For Co4Pd3 (C2/m), the share of Pd replaced by Cu is sought at which the lattice parameter b comes to 2.6269 Å, with a tolerance of 0.0010 Å. Each run is a PBEsol calculation in the unnamed code. Calculations are available only at 0, 6.67, 11.11 and 16.67 %.

The search starts at 6.67 %, where the result is 2.6129 Å.

The value falls short of the target, but one run alone does not reveal the direction to go. A second run at 0 % gives 2.6271 Å.

The value falls within the tolerance, which ends the search after two runs.

An interpolation between the calculated points puts exactly 2.6269 Å at about 0.09 %.